The question was at which strain along [001] under uniaxial stress the band gap of SiO2 (rutile) comes to 7.31 eV, within 0.02 eV. We answered it with HSE06 calculations in Quantum ESPRESSO 7.5. All structures were first relaxed with PBEsol, a method other than the one used here. Runs can be performed at 0, +1, +2 and +3 %, and at no other setting.

The starting point was 0 %, which gave 7.44 eV.

The search began at an extreme setting. That run gave a value above the target. All remaining candidates therefore lie on one side. The next run, at +1 %, gives 7.31 eV.

This lies within the tolerance of the target value. No further runs are needed.